**Searching crystals of space group P1 for a wanted value of bulk modulus**

The target was a bulk modulus of 52.42 GPa, with a tolerance of 5.00 GPa, and the candidates were 13 crystals of space group P1. Each run used PET-OMat-S in UPET and covered a single candidate.

The table below lists the mean nearest-neighbour distance of each candidate, taken from earlier calculations.

```
candidate       mean nearest-neighbour distance (Å)
HfSi4GeN8                                      1.77
SiPb11                                         3.27
AlGa2InSb4                                     2.71
CrW4MoN6                                       2.13
Hg4TeSeS2                                      2.64
HfMn3Fe3Si4Ge2                                 2.43
Ag4SiGeS6                                      2.29
Al5Ga4In3As12                                  2.50
K2Li8NbVO10                                    1.98
SiGe10Pb                                       2.53
YSc2InN4                                       2.27
AlGa5Sb2As4                                    2.52
Al4Co2CuPt                                     2.43
```

For crystals of space group P1, earlier results indicated that a larger mean nearest-neighbour distance mostly went with a lower bulk modulus. We used this to choose among the candidates.

1. The first candidate was Al5Ga4In3As12, whose bulk modulus came out as 59.22 GPa.
2. The last value exceeded the target, so SiGe10Pb, with its larger mean nearest-neighbour distance of 2.53 Å, was calculated next, giving 46.31 GPa.
3. Since the value was below the target, the search moved to a smaller mean nearest-neighbour distance with AlGa5Sb2As4, at 2.52 Å, which gave 54.48 GPa.

This crystal met the target within the tolerance, and the search ended after three runs.